This search goes through 12 crystals of space group Cm that contain phosphorus to find one with an effective hole mass of 0.119 mₑ, within 0.009 mₑ. Candidates are calculated one by one with LDA, using CP2K.

From earlier calculations, the band gap of every candidate is already known:

```
candidate      band gap (eV)
Al2Ga4SbAs2P3            0.7
AlGa4As3P2               1.2
AlGa3P4                  1.4
B3AsP2                   1.0
Al5GaAs2P4               1.5
Al7As2P3N2               0.9
Al3Ga2As2P3              1.3
Ga2In4AsP5               0.6
Ga7As2P3N2               0.4
Al6AsP5                  1.4
AlIn3As2P2               0.5
Al2Ga4As3P3              1.1
```

Among crystals of space group Cm that contain phosphorus, a larger band gap mostly goes with a larger effective hole mass, as earlier results show. We use this to choose among the candidates.

Candidate 1 is Al2Ga4SbAs2P3, with a calculated effective hole mass of 0.192 mₑ.

Too high. Following the rule of thumb, we pick AlIn3As2P2, with a smaller band gap of 0.5 eV. The result is 0.101 mₑ.

The result is below the target. The next choice is a crystal with a larger band gap: Ga2In4AsP5, at 0.6 eV. It gives 0.116 mₑ.

The value is within the tolerance. This crystal is therefore the one sought, and the search ends after three runs.